Task: find the share of Pb replaced by Cd that gave PbSe (rock salt) a volume per atom of 24.1 Å³, to within 0.4 Å³. The calculations were done with optB88-vdW in CP2K 2026.2. Runs could be carried out only at 0, 25, 50, 75 and 100 %, so the search was restricted to these settings.

A first run was made at 75 %. It gave 25.7 Å³. As the first value was too high and its trend unknown, a second run was made at 25 %, which gave 29.4 Å³. From the last two runs, a linear estimate put the target at about 97 %. The nearest setting we could use was 100 %. It gave 24.0 Å³. With the result inside the tolerance around the target of 24.1 Å³, the search finished after three runs.

The following table summarises the runs in the order in which they were done.

```json
[
  {"share replaced (%)": 75, "volume per atom (Å³)": 25.7},
  {"share replaced (%)": 25, "volume per atom (Å³)": 29.4},
  {"share replaced (%)": 100, "volume per atom (Å³)": 24.0}
]
```